Using VASP and PBEsol, we sought the biaxial strain in the (100) plane at which the electronic permittivity of SiO2 (rutile) comes to 3.49, with a tolerance of 0.01. The possible settings are -2, -1, 0, +1 and +2 %, and no others.

At -2 %, the starting value is 3.43. Since the first run was already at an end of the range and came out too low, all remaining settings lie on one side. 0 % is next and gives 3.47.

A linear estimate from the last two runs puts the target at about +1.0 %, so we run the closest setting, +1 %, and get 3.49. This lies close enough to the target of 3.49, and the search is complete after three runs.